The task is to find the thickness of a film with (101) faces at which W2B (I4/mcm) has a work function of 4.238 eV, to within 0.020 eV. The calculations use r2SCAN in the unnamed plane-wave code. The runs were limited to 3.6, 5.4, 7.2 and 9 Å, and any answer has to be chosen from among these settings.

The search starts at 9 Å, and the value there is 4.346 eV. The search began at one boundary of the settings, where the value proved too high. Moving to the only side left, it tries 7.2 Å and finds 4.295 eV.

The direction was right but the step too short. A run further on, at 3.6 Å, gives 3.998 eV. The runs at 3.6 Å and 7.2 Å lie on either side of the target. At 5.4 Å, between them, the value is 4.235 eV. Since this lies within the tolerance, the search is finished.

Each run mentioned above appears in the table below, listed in the order of execution.

| thickness (Å) | work function (eV) |
|---|---|
| 9 | 4.346 |
| 7.2 | 4.295 |
| 3.6 | 3.998 |
| 5.4 | 4.235 |